Calculations with PBEsol in GPAW were used to find, among 9 lead-doped crystals that contain silicon, one whose change in volume per atom is 4.036 %, within 0.200 %. One candidate was calculated at a time. The table below gives the distance to the site's neighbours for each candidate, as obtained in earlier calculations.

| candidate | crystal structure | defect | mean distance to neighbours (Å) |
|---|---|---|---|
| Si | I4_1/amd | Pb-doped, cell of 32 atoms | 2.853 |
| SiGe | P-3m1 | Pb-doped, cell of 32 atoms | 2.568 |
| SiSn | P3m1 | Pb-doped, cell of 24 atoms | 2.810 |
| HfSiO4 | I4_1/amd | Pb-doped, cell of 36 atoms | 2.250 |
| Si2GeSn | P3m1 | Pb-doped, cell of 36 atoms | 2.616 |
| SiSnC2 | P3m1 | Pb-doped, cell of 48 atoms | 2.186 |
| WMoSi4 | I4_1/amd | Pb-doped, cell of 24 atoms | 2.812 |
| HfTi2TaSi8 | Pm | Pb-doped, cell of 24 atoms | 2.882 |
| SrSi2 | P4_132 | Pb-doped, cell of 24 atoms | 2.679 |

In the search, use was made of earlier results for lead-doped crystals that contain silicon, which show that a larger change in volume per atom is mostly found together with a larger distance to the site's neighbours.

The search was started with Pb-doped SiSn, which gave 0.501 %. To bring the result up, Pb-doped HfTi2TaSi8 was taken next, as its distance to the site's neighbours of 2.882 Å is larger. It gave 6.246 %. From a straight line through the last two results, a distance to the site's neighbours of about 2.854 Å would be needed. Pb-doped Si, with 2.853 Å, is the closest of those left and gave 3.905 %. This agrees with the target of 4.036 % within the tolerance, and the search was concluded with this crystal. In total, three runs were made.